For NbWTeSe3 (P3m1), the mean nearest-neighbour distance depends on biaxial strain in the (0001) plane. The aim is a value of 2.6198 Å, within 0.0010 Å. The calculations are done with rev-vdW-DF2 in VASP. The settings at which a calculation may be performed are restricted to -2, -1, 0, +1 and +2 %.

The search begins at 0 %. There the value is 2.6104 Å. So far the result was too low. It is known that stretching a crystal usually moves its atoms apart. That pointed to +2 % as the next setting. The run gave 2.6239 Å. A straight line through the last two runs reaches the target at about +1.4 %. The nearest available setting is +1 %. It gives 2.6169 Å. Here the search stops without success. The results for +1 % and +2 % lie on either side of 2.6198 Å. No setting sits between these two. Neither result falls within the tolerance. Of the two, +1 % is closer, giving 2.6169 Å. A linear estimate places the target near +1.4 %.